**Na2PtH4 (I4/mmm): solving for the biaxial strain in the (001) plane that yields a given band gap**

This search looks for the biaxial strain in the (001) plane that brings the band gap of Na2PtH4 (I4/mmm) to 2.08 eV within 0.01 eV, using GPAW with PBE. Before these calculations, the crystal structures had been relaxed with PBEsol. You can choose from -1, 0, +1 and +2 %. Other settings cannot be run.

At 0 %, the first calculation comes out at 2.13 eV. This is too high. To find out which way the value moves, we make a second run at +2 % and get 2.21 eV. From the last two runs, a linear estimate lands at about -1.2 %. The closest setting we have is -1 %. There the value is 2.08 eV. The run at -1 % gives 2.08 eV, which is close enough to 2.08 eV. That completes the search in three runs.